The question was at which pressure the lattice parameter c of GeO2 (rutile) reached 2.865 Å, within 0.001 Å. I answered it with calculations using rigid-ion Morse in LAMMPS 22 Jul 2025. Only the settings 0, 3, 6, 9 and 12 GPa were available for runs, so I could not check anything in between.

The starting point was 0 GPa, and the run there gave 2.880 Å. Since pressure usually shortens the lattice parameters and the current value was too high, the next run went to 3 GPa. That run gave 2.872 Å. From a linear estimate based on the last two runs, the target lay at about 5.6 GPa. I used 6 GPa, the nearest setting available, and got 2.865 Å. That was within the tolerance of the target, so the search stopped there.

The table below lists every run from above, in the order it was made.

| pressure (GPa) | c (Å) |
|---|---|
| 0 | 2.880 |
| 3 | 2.872 |
| 6 | 2.865 |